# A crystal with a chosen formation energy among crystals of space group P6/mmm

Target: a formation energy of −0.999 eV/atom, within 0.040 eV/atom. The candidates are 11 crystals of space group P6/mmm. Their formation energy is calculated one by one with PBE in VASP 6.6.1. Earlier calculations supply the mean nearest-neighbour distance. The table gives it for every candidate.

\begin{tabular}{lr}
\hline
candidate & mean nearest-neighbour distance (Å) \\
\hline
ZrB2 & 2.0699 \\
LuCo3P2 & 2.3744 \\
SrGdCu10 & 2.5970 \\
Cs2Cd3As2Se & 3.1406 \\
CaZn5 & 2.7109 \\
Cd2Bi & 3.0930 \\
NaAg2 & 2.8686 \\
AlB2 & 1.9550 \\
CaZrRh6Si4 & 2.5344 \\
MgBi2 & 3.2776 \\
CaZrIr6Si4 & 2.5508 \\
\hline
\end{tabular}

The candidates are crystals of space group P6/mmm. For such crystals of space group P6/mmm, earlier results link a larger mean nearest-neighbour distance with a higher formation energy in most cases. The choice relies on this link.

1. The opening candidate is CaZn5, with a result of −0.222 eV/atom.
2. This lies above the target. The search moves to a smaller mean nearest-neighbour distance. The candidate is ZrB2 (2.0699 Å), and it gives −1.017 eV/atom.

It matches the target of −0.999 eV/atom. The search stops after two runs.